### A screen of crystals that contain chlorine for a chosen bulk modulus

Among 13 crystals that contain chlorine, one with a bulk modulus of 35 GPa, within 2 GPa, was searched for by calculating candidates one by one with PET-OMAD-S+D3(BJ) in UPET.

The formation energy of each candidate, known from earlier calculations, is listed in the following table.

| candidate | structure | formation energy (eV/atom) |
|---|---|---|
| Zn2NCl | P3m1 | −0.3381 |
| Cs2Pb2Br3Cl3 | Fmmm | −1.5437 |
| Mg4AsBr3Cl2 | P-62m | −1.3980 |
| Mg6P3Br2Cl | R32 | −0.8468 |
| Cs2Pb2BrCl5 | I4/mmm | −1.5857 |
| BeCl2 | CdI2 type | −1.3210 |
| Li5AgCl6 | C2/m | −1.7118 |
| Cu4BrCl3 | P-43m | −0.3593 |
| K4I2BrCl | Cm | −1.8906 |
| Zn2PCl | P3m1 | −0.3697 |
| Be2BrCl3 | Cm | −1.4278 |
| Mg2ZnCl6 | C2/m | −1.7368 |
| Zn2NCl | R3m | −0.3429 |

Among crystals that contain chlorine, a higher formation energy has mostly gone with a higher bulk modulus in earlier results. The search was guided by this relation. The first candidate, Cs2Pb2Br3Cl3, gives a bulk modulus of 24 GPa. With the value below the target, we turned to BeCl2, whose formation energy is higher at −1.3210 eV/atom, giving 34 GPa. Since its value matches the target of 35 GPa within the tolerance, this crystal is the one that was looked for.